At which pressure does the minimum direct gap of ScInN2 (P4/mmm) reach 0.648 eV, within 0.010 eV? Calculations with PBE in SIESTA answer this. Calculations can be done at 0, 1.5, 3 and 4.5 GPa and at no other setting.

The search begins at 0 GPa, with a result of 0.515 eV. A value that is too low at the outermost setting leaves a single direction open. The search therefore continues with 3 GPa and obtains 0.653 eV. This agrees with 0.648 eV to within the tolerance, and the search is complete.